## Which of the crystals of space group P422 has the wanted Debye temperature

Among 8 crystals of space group P422, one with a Debye temperature of 203.0 K, within 10.0 K, is sought. Calculations with MACE-MPA-0 in MACE are run one candidate at a time.

The table below shows the mean nearest-neighbour distance for each candidate. The values come from earlier calculations.

| candidate | mean nearest-neighbour distance (Å) |
|---|---|
| Ta8B3C | 2.4520 |
| Al8Co2NiPt | 2.4620 |
| Mn2ZnIn8Cu | 2.8052 |
| Mn2In8NiCu | 2.7816 |
| Mn2In8CuAg | 2.8229 |
| ZrHfGe2O8 | 1.8771 |
| Ta8BC3 | 2.4116 |
| Nb8FeCoSi2 | 2.5816 |

Among crystals of space group P422, a larger mean nearest-neighbour distance mostly goes with a lower Debye temperature. This follows from earlier results and guides the search.

The first candidate is Ta8BC3. Its Debye temperature comes out at 369.1 K. The value exceeds the target. Mn2ZnIn8Cu, whose mean nearest-neighbour distance is larger at 2.8052 Å, is calculated next. It gives 199.4 K. This crystal meets the target. The search took two runs.